## Density of Ti2AuPd (Pmm2) as a function of strain along [001] under uniaxial stress

The aim is to find the strain along [001] under uniaxial stress at which Ti2AuPd (Pmm2) has a density of 10.177 g/cm³, within 0.004 g/cm³. The density is calculated with PBE in SIESTA. Calculations are available only at -0.75, 0, +0.75 and +1.5 %.

The first run, at 0 %, gives 10.151 g/cm³.

It is known that stretching a crystal usually lowers its density. With the value so far too low, the search moves to -0.75 %, which yields 10.177 g/cm³.

With this result inside the tolerance, the search is complete after two runs.